# Matching a target Debye temperature within crystals of space group P3m1

The question is which of 13 crystals of space group P3m1 has a Debye temperature of 241 K, within 10 K. The Debye temperature is calculated with MACE-MPA-0 in MACE, one candidate at a time.

For each candidate, the mean nearest-neighbour distance was calculated earlier. The table below collects these values.

```
candidate     mean nearest-neighbour distance (Å)
MgHgSe2                                     2.639
CaZn2SbAs                                   2.717
FeMoBiP                                     2.464
Hf2Mo2CN3                                   2.224
Mg2Cd2SeS3                                  2.531
Ga4In4Sb3As5                                2.621
MgHfN2                                      2.087
Hg6TeSe4S                                   2.703
CoNi3SiGe                                   2.344
Ta3Nb5N8                                    2.222
MgHgO2                                      2.078
ZnCd2Se3                                    2.590
CoPdGe                                      2.475
```

Earlier results for crystals of space group P3m1 show a trend. Those with a larger mean nearest-neighbour distance mostly have a lower Debye temperature. This guides the choice of candidates.

The first candidate is ZnCd2Se3. Its Debye temperature comes out as 188 K. The result falls short. The search moves to a smaller mean nearest-neighbour distance. The candidate is Mg2Cd2SeS3, at 2.531 Å. The result is 237 K. This is the crystal looked for. The search concludes.